### Screening sheets that contain vanadium for a target work function

Task: find which of 8 sheets that contain vanadium has a work function of 4.821 eV, within 0.020 eV. Work function calculated one candidate at a time with PBEsol in VASP 6.6.1. From earlier calculations, mean nearest-neighbour distance is already available for each candidate:

```
candidate,mean nearest-neighbour distance (Å)
V2SnS6,2.3884
TiVSe2S2,2.3950
VCrI6,2.6941
ZrVSe2S2,2.4478
HfVTe4,2.7460
HfVSe2S2,2.4459
ZrVS4,2.4036
ZrHfV2Se5S3,2.4717
```

Previous results for sheets that contain vanadium: larger mean nearest-neighbour distance, mostly smaller work function. Used to order the candidates.

Began with HfVSe2S2, which gives 5.473 eV. Above target, so larger mean nearest-neighbour distance next: HfVTe4, mean nearest-neighbour distance 2.7460 Å, gives 4.829 eV. Accepted as the crystal looked for. Total: two runs.